At which biaxial strain in its plane does the mean nearest-neighbour distance of TaWSe2S2 (single layer) reach 2.4876 Å, within 0.0005 Å? Calculations with SevenNet-0 in SevenNet 0.13.0 answer this. Calculations are available only at the following settings: 0, +0.5, +1 and +1.5 %.

The search begins at 0 %, where the result is 2.4813 Å. The value so far is too low. Since stretching a crystal usually moves its atoms apart, the next setting should lie on the side this indicates, so we try +0.5 %. It gives 2.4843 Å. From a straight line through the two most recent results, the target lies at about +1.05 %. So the next run is at +1 %, the nearest available setting. It gives 2.4874 Å. At +1 % we obtain 2.4874 Å, which meets the target. In total the search needed three runs.